The density of states near the Fermi level across crystals of two elements and the search for a target value

The study searches 12 crystals of two elements for one with a density of states near the Fermi level of 0.30 states/eV per atom, within 0.01 states/eV per atom. We compute the density of states near the Fermi level for one candidate after another, using revPBE+D3(BJ) in CP2K 2026.2. The structures come from a prior relaxation with PBEsol.

We start from the mean atomic mass, which the table gives for each candidate.

```
candidate     structure  mean atomic mass (u)
MgAg3            I4/mmm                 86.98
Mg3Au          P6_3/mmc                 67.47
Al2Cu              Cmmm                 39.17
LuIn3        Cu3Au type                129.86
Mg2Pb      antifluorite                 85.27
Ga3In5             Pmmm                 97.91
LaLu            WC type                156.94
LuC2             I4/mmm                 66.33
NaPb3        Cu3Au type                161.15
Ba2Bi3             Immm                180.32
ZnCu2              Cmcm                 64.16
InC            P6_3/mmc                 63.42
```

The search draws on earlier results for crystals of two elements, in which the density of states near the Fermi level is mostly higher where the mean atomic mass is higher.

For ZnCu2, the first candidate, we obtain a density of states near the Fermi level of 0.26 states/eV per atom.

Since the value lies below the target, we choose a higher mean atomic mass and calculate Mg3Au (67.47 u), which gives 0.29 states/eV per atom.

It is the crystal the search is after, so no further candidate is checked.